The aim is to identify, among 13 crystals that contain magnesium, a crystal whose volume per atom is 11.8 Å³ to within 0.9 Å³. Candidates are calculated one after another with r2SCAN using VASP.

The following table gives the known mean atomic mass for all candidates.

<table>
<tr><th>candidate</th><th>mean atomic mass (u)</th></tr>
<tr><td>MgCdO2 (Pmmn)</td><td>42</td></tr>
<tr><td>LiMgPdSn (P-42m)</td><td>64</td></tr>
<tr><td>K2Mg2SbP (P4mm)</td><td>47</td></tr>
<tr><td>MgTe2 (R-3m)</td><td>93</td></tr>
<tr><td>Li3MgIn4 (P-4m2)</td><td>63</td></tr>
<tr><td>Mg2CdSe2S (Cmc2_1)</td><td>59</td></tr>
<tr><td>MgCd2Te3 (Imm2)</td><td>105</td></tr>
<tr><td>MgCdHgTe3 (Imm2)</td><td>120</td></tr>
<tr><td>Mg6AgSb (Amm2)</td><td>47</td></tr>
<tr><td>SrMg2AsP (P3m1)</td><td>48</td></tr>
<tr><td>Mg5CdAs4 (P-42m)</td><td>53</td></tr>
<tr><td>Cs3Mg3Br5Cl4 (P-1)</td><td>68</td></tr>
<tr><td>BaMgHfTiO6 (F-43m)</td><td>48</td></tr>
</table>

Earlier results for crystals that contain magnesium show that those with a higher mean atomic mass mostly have a larger volume per atom. This guides the choice of the next candidate. The first calculation, for MgCd2Te3, yields 34.7 Å³. As the result exceeds the target, the next candidate should have a lower mean atomic mass. MgCdO2, with 42 u, yields 11.3 Å³. As the result falls within the tolerance, this crystal is the one the search was for.